Among 13 single layers we look for a crystal whose work function is 5.224 eV to within 0.040 eV. Each candidate is calculated separately with PBEsol, using the unnamed code.

Earlier calculations have already determined the mean nearest-neighbour distance of each candidate. These values are listed here.

```
candidate,mean nearest-neighbour distance (Å)
TiBr3,2.55
Ta2NiS5,2.33
NbSnS4,2.49
Zr2Ti2TeSe7,2.59
W2MoSn2S10,2.42
NbSn3S8,2.52
VCr2Te4Se2,2.52
CuBrCl,2.30
Hf3TiTe8,2.82
VWTe4,2.67
VWS4,2.35
VWSe4,2.48
LaTe3,2.96
```

For single layers, earlier results suggest that a larger mean nearest-neighbour distance usually comes with a smaller work function, so the choice follows that trend.

The calculation for Ta2NiS5, the first candidate, gives a work function of 5.497 eV. The last value is too high. Choosing a larger mean nearest-neighbour distance leads to W2MoSn2S10, with a mean nearest-neighbour distance of 2.42 Å, which gives 5.727 eV. The result for W2MoSn2S10 does not follow the rule of thumb, since it is further from the target. The mean nearest-neighbour distance is only part of the picture, and the search goes on. Since the value exceeds the target, we turn to a crystal with a larger mean nearest-neighbour distance, VWTe4 (2.67 Å). Its result is 4.896 eV. A candidate with a smaller mean nearest-neighbour distance should bring the value up. The next one is NbSn3S8, whose mean nearest-neighbour distance is 2.52 Å, and it gives 5.840 eV. The last two points, taken on a straight line, give about 2.62 Å as the mean nearest-neighbour distance for the target. The nearest remaining crystal is Zr2Ti2TeSe7, at 2.59 Å, and it yields 5.234 eV. With a result this close to 5.224 eV, this crystal is the one looked for, and the search is complete.